Goal: find the share of Si replaced by Sn that brings the distance to the site's neighbours of NiSi (P2_13) to 2.553 Å, give or take 0.005 Å. Method: r2SCAN, code: the unnamed code. Calculations can be done at 0, 6.25, 12.5 and 25 %, and at no other setting.

Starting point: 0 %, which gives 2.392 Å. The first run sat at one end of the available range and came out too low, so only settings on one side remain. The next run uses 6.25 % and gives 2.552 Å. That is close enough to 2.553 Å to count, so the search ends after two runs.